**Matching a required effective hole mass among crystals that contain zinc**

An effective hole mass of 2.6 mₑ, within 0.1 mₑ, is the target for a search among 12 crystals that contain zinc. The calculations use PBEsol in the unnamed code, one candidate after another. The following table lists the band gap for every candidate, taken from earlier calculations.

```json
[
  {"candidate": "Zn5Te3S2", "structure": "R3m", "band gap (eV)": 0.30},
  {"candidate": "Zn5Se2S3", "structure": "I-4m2", "band gap (eV)": 1.62},
  {"candidate": "Zn2GaPN4", "structure": "I-4", "band gap (eV)": 2.43},
  {"candidate": "MgZn4S5", "structure": "I-4m2", "band gap (eV)": 2.25},
  {"candidate": "ZnBeGeSnP4", "structure": "I-4", "band gap (eV)": 0.99},
  {"candidate": "ZnSiSbAs", "structure": "I2_12_12_1", "band gap (eV)": 0.31},
  {"candidate": "Zn4CdS5", "structure": "R3m", "band gap (eV)": 1.53},
  {"candidate": "Zn2GaNO2", "structure": "Cmc2_1", "band gap (eV)": 1.09},
  {"candidate": "Mg5ZnSe6", "structure": "P4/mmm", "band gap (eV)": 0.56},
  {"candidate": "ZnCu2SiSeS3", "structure": "Cm", "band gap (eV)": 1.01},
  {"candidate": "Ba2ZnH6", "structure": "I4/mmm", "band gap (eV)": 1.46},
  {"candidate": "MgZnSi2O6", "structure": "I222", "band gap (eV)": 3.95}
]
```

For crystals that contain zinc, earlier results link a larger band gap to a larger effective hole mass in most cases. The choice of the next candidate follows this trend. The calculation for MgZn4S5 comes first and yields 0.4 mₑ. This is too low, so the next candidate has a larger band gap: MgZnSi2O6, at 3.95 eV. It gives 2.6 mₑ. Its result meets the target of 2.6 mₑ within the tolerance, and the search among the crystals ends.